Target: a maximum zone-centre phonon frequency without LO shift of 747.0 cm⁻¹, within 20.0 cm⁻¹. The candidates are 15 crystals of space group C222. Their maximum zone-centre phonon frequency without LO shift is calculated one by one with PBEsol in the unnamed code.

The mean nearest-neighbour distance of every candidate is known from earlier calculations. It is listed below.

| candidate | mean nearest-neighbour distance (Å) |
|---|---|
| Ti2NbGe6 | 2.65 |
| Ga2InSb3 | 2.68 |
| GaAlSb2 | 2.81 |
| TaW2Ge6 | 2.63 |
| Ti2VGe6 | 2.61 |
| Ti2NbSi4Ge2 | 2.56 |
| Hf2TiO6 | 1.86 |
| Al5InSb6 | 2.68 |
| V2Zn5Pt | 2.62 |
| HfSn3O8 | 2.06 |
| Al5InAs6 | 2.47 |
| Ti2VSi4Ge2 | 2.54 |
| Ti2TaGe6 | 2.65 |
| Al5InP6 | 2.38 |
| TaV2Ge6 | 2.58 |

Among crystals of space group C222, a larger mean nearest-neighbour distance mostly goes with a lower maximum zone-centre phonon frequency without LO shift. Earlier results show this. The choice of candidate follows from it.

The opening candidate is GaAlSb2, with a result of 256.8 cm⁻¹. That is too low. The next candidate has a smaller mean nearest-neighbour distance. It is Al5InP6, with a mean nearest-neighbour distance of 2.38 Å. It gives 442.3 cm⁻¹. The value falls short. A smaller mean nearest-neighbour distance should help. HfSn3O8 has 2.06 Å and gives 756.4 cm⁻¹. It matches the target of 747.0 cm⁻¹. The search stops after three runs.